We search 9 crystals of three elements for a band gap of 3.95 eV within 0.10 eV. The band gap of each candidate is calculated separately with PBE0@PBE in GPAW. The crystal structures had been relaxed beforehand with a different method, PBEsol. The table gives the known mean atomic mass for every candidate.

| candidate | structure | mean atomic mass (u) |
|---|---|---|
| SiGe3C4 | P-43m | 36.75 |
| MgZnO2 | I4_1/amd | 30.42 |
| KYSe2 | R-3m | 71.49 |
| Ba3B2As4 | P2_12_12_1 | 81.48 |
| Zn3HgS4 | P3m1 | 65.62 |
| Zn3N2O8 | P2_1/c | 27.09 |
| TaAlO4 | Pbcn | 45.32 |
| GaAl3As4 | P-4m2 | 56.29 |
| SiGe5N8 | F-43m | 35.95 |

Earlier results are available for crystals of three elements. They show that the band gap mostly falls as the mean atomic mass rises, so a higher mean atomic mass points to a smaller band gap. This guides the selection.

For GaAl3As4, the first candidate, the band gap is 2.69 eV. Since the value is too low, SiGe5N8 is taken next for its lower mean atomic mass of 35.95 u. The result is 3.89 eV. This crystal meets the target within the tolerance. The search is complete.